At which biaxial strain in the (10-10) plane does the maximum zone-centre phonon frequency without LO shift of GaCuO2 (R-3m) reach 719.72 cm⁻¹, within 1.00 cm⁻¹? This is answered with LDA calculations in SIESTA. Possible runs are restricted to the settings -0.5, 0, +0.5 and +1 %.

The first run, at −0.5 %, gives 748.84 cm⁻¹. Next run: 0 %, which gives 741.76 cm⁻¹. It was chosen because the first run used a setting at one end of the range and gave too high a value, so all remaining candidates lie on one side. The value came closer but is still short of the target, so we continue to +0.5 % and get 731.83 cm⁻¹. From the last two results, a straight line meets the target at roughly +1.11 %. The run at +1 %, the closest available, gives 720.40 cm⁻¹. With this, the target 719.72 cm⁻¹ is met within the tolerance. The search is complete.